# Bulk modulus screening across crystals of space group P-3m1

Target: bulk modulus equal to 36 GPa within 9 GPa, among 10 crystals of space group P-3m1. Method PET-OMAD-S, code UPET, one candidate per run.

The mean nearest-neighbour distance of each candidate is known from earlier calculations:

```
candidate,mean nearest-neighbour distance (Å)
Ca3CdHg2,3.200
BaPb2As2,2.950
SrZn2As2,2.640
Hf2TaC2N,2.247
ScGaInN3,2.208
SrZn2N2,2.215
Ti2MoN3,2.102
Zn2PbSe2S,2.677
SrZn2P2,2.550
Na2InCl3,2.867
```

The choice is guided by earlier results for crystals of space group P-3m1, where a larger mean nearest-neighbour distance mostly came with a lower bulk modulus.

Ti2MoN3 first: 285 GPa. Too high, so next a crystal with a larger mean nearest-neighbour distance: BaPb2As2 (2.950 Å), which gives 34 GPa. This crystal meets the target within the tolerance. Total: two runs.